## Finding the share of Bi replaced by As at which BaMg2Bi2 (P-3m1) reaches a target lattice parameter b

I looked for the share of Bi replaced by As that brings the lattice parameter b of BaMg2Bi2 (P-3m1) to 4.545 Å, within 0.020 Å, using PET-OMAD-S in UPET 0.3.1 and trying one setting after another. The settings open to us are 0, 25, 50, 75 and 100 %, and no other values can be run.

To begin with I tried 50 %, which gave 4.640 Å. Since the result was too high and one point alone gives no direction, I added a run at 0 %, which came out at 4.856 Å. On a straight line through the previous two points the target falls at about 72 %. Taking the nearest setting, 75 %, gave 4.556 Å. Since this lies within the tolerance, the search was complete after three runs.